Question: which share of B replaced by C gives LuYIr6B4 (P6/mmm) a formation energy of −0.66 eV/atom, within 0.04 eV/atom? It is answered by runs with PBE in VASP 6.6.1. Runs can be done only at 0, 25, 50, 75 and 100 %.

Starting at 75 %, the result is −0.10 eV/atom.

Too high so far. A second run at 25 %, needed to see the direction, gives −0.49 eV/atom.

Drawing a straight line through the last two results puts the target at about 3 %, so 0 % is run next and gives −0.68 eV/atom.

Here the result meets the target of −0.66 eV/atom within the tolerance, and the search is finished.